In this example we have 14 crystals of three elements and want to find one whose mean nearest-neighbour distance is 2.96 Å, within 0.04 Å. The mean nearest-neighbour distance is calculated for one candidate at a time, using mBEEF in VASP 6.6.1. The table below gives the mean atomic mass of each candidate, a value we already know before the search begins.

```
candidate,mean atomic mass (u)
TaCo2Ru (P4/mmm),100.0
BaTaO3 (cubic perovskite),73.3
TiSiO4 (I-4),23.3
GaAlAs2 (R3m),61.6
TiNbMo2 (F-43m),83.2
KNbO3 (R3m),36.0
InSbF6 (R-3),43.8
ScVO4 (I4_1/a),26.6
MgPb2S3 (P-3m1),89.1
W3P2N (P-62c),104.6
Ba2AuN (R3m),121.4
ZnCdTe2 (P-4m2),108.2
MgV2O6 (C2/m),24.7
Hf5NbB4 (P4/m),102.9
```

For crystals of three elements, earlier results suggest that a higher mean atomic mass usually goes together with a larger mean nearest-neighbour distance. This gives us a useful hint about which candidate to try next. For ZnCdTe2, the first candidate, the result is 2.71 Å. That falls short of the target, so we move to a higher mean atomic mass and calculate Ba2AuN (121.4 u). The result is 2.94 Å. With this result we have found the crystal we were after, and no further calculations are needed. In total, the search for 2.96 Å took two runs.